Among 13 crystals of space group P-3m1 that contain tin, a crystal with a density of 3.4 g/cm³ ± 0.2 g/cm³ is sought. Candidates are calculated one by one with PET-OMat-S in UPET 0.3.1. The mean atomic mass of each candidate is already known:

```
candidate   mean atomic mass (u)
TaSn                         150
Zn2SnTe2Se                    97
Hg2SnTe2Se                   142
Hf3SnC2                      113
SrSi2Sn2                      76
Hf2SnO6                       64
Cd2SnTe2Se                   113
Si3Sn                         51
Sn3SeS2                       83
Cu2AuSn3                     113
SiSn                          73
Ge2Sn                         88
NiPtSn2                      123
```

For crystals of space group P-3m1 that contain tin, earlier results indicate that the density is mostly higher when the mean atomic mass is higher. This is used to select candidates. Cd2SnTe2Se is taken first. Result: 6.6 g/cm³. The result is too high. SrSi2Sn2, with a lower mean atomic mass of 76 u, follows and gives 4.7 g/cm³. The straight line through the two latest results reaches the target near a mean atomic mass of 51 u. The nearest candidate left is Si3Sn, at 51 u, which gives 3.5 g/cm³. This meets the target within the tolerance, and the search among the crystals ends here.